### Tuning the volume per atom of AuSn (NiAs type) through the biaxial strain in the (11-20) plane

In this exercise we ask at which biaxial strain in the (11-20) plane the volume per atom of AuSn (NiAs type) reaches 22.697 Å³, within 0.030 Å³. We answer the question with PET-MAD-S 1.6 calculations in UPET. Keep in mind that runs are available only at -1.6, -0.8, 0, +0.8 and +1.6 %, so the answer has to be one of these values.

A first run at +1.6 % gives a value of 23.234 Å³. Since the value is too high and stretching a crystal usually gives it more volume, there is no need to test settings on the other side. The next run, at +0.8 %, produces 23.126 Å³. The linear estimate based on the last two runs is about -2.38 %. Since -1.6 % is the nearest setting we have, we run there and find 22.678 Å³. The result is within the accepted tolerance, so we can stop.